### Sifting through crystals that contain indium for a given formation energy

The search here runs through 10 crystals that contain indium, looking for a formation energy of -0.61 eV/atom within 0.07 eV/atom. Each candidate is calculated in turn with MACE-MPA-0+D3(BJ), using MACE.

Each candidate's volume per atom has been calculated before, and the values are listed below.

```
candidate      structure  volume per atom (Å³)
MgGa2In2CdO8          Pm                 12.47
Ga3In2As5             Cm                 25.16
Ga2InN3             Imm2                 12.66
In8Te2Se5S            Pm                 31.23
Y2GaInO6           P-6m2                 13.51
Al3InN4             Pmmm                  9.50
In2PN              P-4m2                 19.85
AlGaIn2Se6            Cm                 24.27
Sc8Al2GaInN12        P-1                 10.69
InSb3Te4Se2           Cm                 29.59
```

Earlier results for crystals that contain indium show that those with a larger volume per atom mostly have a higher formation energy as well, which helps guide the choice. Starting with Sc8Al2GaInN12, the calculation gives -1.61 eV/atom. Below the target, then. Next in line is AlGaIn2Se6, chosen for its larger volume per atom of 24.27 Å³, and it gives -0.59 eV/atom. This is the crystal the search was looking for, found after two runs.